The aim is to find the biaxial strain in the (0001) plane at which the strain normal to the plane of WMoSe2S2 (P-6m2) reaches 0.072 %, within 0.030 %. Calculations with GFN1-xTB in tblite answer this. Runs were possible only at the settings -1, -0.5, +0.5 and +1 %.

We begin at -1 %. The result is 0.260 %. The value obtained so far is too high. Since a crystal that is stretched in a plane usually gets thinner across it, the search moves to +0.5 %. This run gives -0.179 %.

The last two runs suggest, on a straight line, a setting of about -0.36 %. The closest available choice is -0.5 %, which gives 0.075 %. The tolerance is met, and the search stops after three runs.